This search covers 8 films with (110) faces that contain fluorine. The target is an electron affinity of 4.109 eV, with a tolerance of 0.100 eV, and I calculate the candidates singly with PBE in Quantum ESPRESSO. I start from earlier calculations, which give the mean nearest-neighbour distance for every candidate:

| candidate | crystal structure | film | mean nearest-neighbour distance (Å) |
|---|---|---|---|
| Rb2KCrF6(110) | Fm-3m | 12.7 Å | 2.1818 |
| RbNaTiF6(110) | F-43m | 9.0 Å | 2.0335 |
| CsRbGeF6(110) | F-43m | 9.5 Å | 2.1044 |
| CsKF2(110) | P4/mmm | 11.7 Å | 2.7748 |
| CdF2(110) | fluorite | 9.7 Å | 2.3298 |
| LaTaN2F2(110) | Cmc2_1 | 3.7 Å | 2.0400 |
| Cs2TlFeF6(110) | Fm-3m | 6.6 Å | 2.2229 |
| SrCa2F6(110) | Immm | 9.8 Å | 2.3917 |

I used a trend from earlier results for films with (110) faces that contain fluorine. Those with a larger mean nearest-neighbour distance mostly have a smaller electron affinity. I started with Cs2TlFeF6(110). Its electron affinity comes out as 3.767 eV. The value is too low. So the next pick is Rb2KCrF6(110), whose mean nearest-neighbour distance is smaller, at 2.1818 Å. It gives 2.059 eV. The rule of thumb failed for Rb2KCrF6(110), whose result moved away from the target. The mean nearest-neighbour distance alone does not settle it, so the search continues. Since the result is too low, I moved to LaTaN2F2(110), whose mean nearest-neighbour distance is smaller at 2.0400 Å. The result is 2.889 eV. Since the result is too low, I moved to RbNaTiF6(110), whose mean nearest-neighbour distance is smaller at 2.0335 Å. The result is 4.071 eV. This is the crystal I was looking for, so the search ends after four runs.